The aim was to identify which of 9 chlorine-doped crystals had a substitution energy of 3.62 eV within 0.20 eV. Candidates were calculated one after the other with r2SCAN in the unnamed code.

For each candidate, the change in volume per atom had been obtained in earlier calculations. These values are shown below.

| candidate | crystal structure | defect | change in volume (%) |
|---|---|---|---|
| Pb3TeS2 | P-3m1 | Cl-doped, cell of 24 atoms | −0.82 |
| SnTe | rock salt | Cl-doped, cell of 32 atoms | −0.24 |
| K6Si2O7 | P2_1/c | Cl-doped, cell of 30 atoms | 7.99 |
| CdHgTeS | P-4m2 | Cl-doped, cell of 32 atoms | 2.31 |
| In2CO | P3m1 | Cl-doped, cell of 36 atoms | 3.69 |
| Cu2GeS3 | Imm2 | Cl-doped, cell of 30 atoms | 2.05 |
| TiNbS4 | Cmmm | Cl-doped, cell of 24 atoms | 0.98 |
| AgPdF6 | P-1 | Cl-doped, cell of 48 atoms | 1.98 |
| ReMoTe2S2 | Imm2 | Cl-doped, cell of 24 atoms | −0.26 |

Among chlorine-doped crystals, a larger change in volume per atom had mostly gone with a higher substitution energy in earlier results, and this was used to select the next candidate.

The first candidate was Cl-doped Cu2GeS3, with a calculated substitution energy of 0.45 eV. To raise the result, we selected Cl-doped K6Si2O7, whose change in volume per atom of 7.99 % was larger, and obtained 3.98 eV. To lower the result, we selected Cl-doped In2CO, whose change in volume per atom of 3.69 % was smaller, and obtained 2.19 eV. The interval from 3.69 % to 7.99 % in change in volume per atom was indicated by the results and the search rule as the location of the wanted crystal. No untried candidate lay within it, so the search was closed. The closest computed value was that of Cl-doped K6Si2O7, 3.98 eV.